# A crystal with a chosen electronic permittivity from among crystals of space group R3c

Which of 8 crystals of space group R3c has an electronic permittivity of 6.25, within 0.20? We calculate the electronic permittivity one candidate at a time with PBEsol in the unnamed code. Earlier calculations give the band gap of each candidate, listed below.

\begin{tabular}{lr}
\hline
candidate & band gap (eV) \\
\hline
AlBiS3 & 1.322 \\
AlGaS3 & 1.606 \\
LiTaO3 & 3.796 \\
ScGaO3 & 3.905 \\
ScAlO3 & 4.754 \\
AlBiO3 & 2.819 \\
ScInO3 & 2.845 \\
CdTiO3 & 2.540 \\
\hline
\end{tabular}

We are guided by a trend from earlier results for crystals of space group R3c: a larger band gap mostly comes with a lower electronic permittivity.

1. We start with ScGaO3, which gives 4.69.
2. The result is below the target. Next is ScInO3, with a smaller band gap of 2.845 eV, giving 4.83.
3. Since the value falls short, we try CdTiO3, whose band gap is smaller at 2.540 eV. It gives 6.40.

That matches the target of 6.25, so this is the crystal sought.